This protocol describes a search through 12 crystals of three elements for a maximum zone-centre phonon frequency without LO shift of 599 cm⁻¹, within 10 cm⁻¹. The candidates are calculated one by one with the unnamed plane-wave code at the r2SCAN level. Previous calculations provide the mean nearest-neighbour distance of all candidates, and we summarise them in the table that follows.

```
candidate	structure	mean nearest-neighbour distance (Å)
InBAs2	R3m	2.231
NaTaS3	R3c	2.395
Hf2PC	P-3m1	2.411
AlGa2N3	Imm2	1.907
PbZrO3	cubic perovskite	2.252
LaAgO2	P6_3/mmc	2.138
RbCdF3	cubic perovskite	2.391
CoAgO2	P6_3/mmc	1.959
LuTaO4	P-4m2	2.068
Cu2SnTe3	Imm2	2.610
K2PtC2	P-3m1	2.103
HfSO	P2_13	2.240
```

Among crystals of three elements, a larger mean nearest-neighbour distance mostly goes with a lower maximum zone-centre phonon frequency without LO shift, as earlier results show. We use this to choose which candidate to calculate. Run 1: Cu2SnTe3, which gives 185 cm⁻¹. The value falls short of the target. A candidate with a smaller mean nearest-neighbour distance is NaTaS3 (2.395 Å), and its result is 476 cm⁻¹. A straight line through the two latest points gives a mean nearest-neighbour distance of about 2.304 Å. The nearest candidate left is PbZrO3 (2.252 Å), which gives 546 cm⁻¹. From a linear estimate through the two most recent results, the target should lie at a mean nearest-neighbour distance of about 2.144 Å. The next candidate is LaAgO2, with 2.138 Å, and it gives 622 cm⁻¹. Joining the two latest results by a straight line, we expect the target near a mean nearest-neighbour distance of 2.172 Å. We take InBAs2, whose mean nearest-neighbour distance of 2.231 Å is nearest, and obtain 634 cm⁻¹. Contrary to the rule of thumb, InBAs2 took us further from the target. The mean nearest-neighbour distance evidently does not decide everything, and the search goes on. Since we are above the target, we move to a larger mean nearest-neighbour distance. HfSO, at 2.240 Å, gives 597 cm⁻¹. Hence this crystal is the one we set out to find, and the search ends.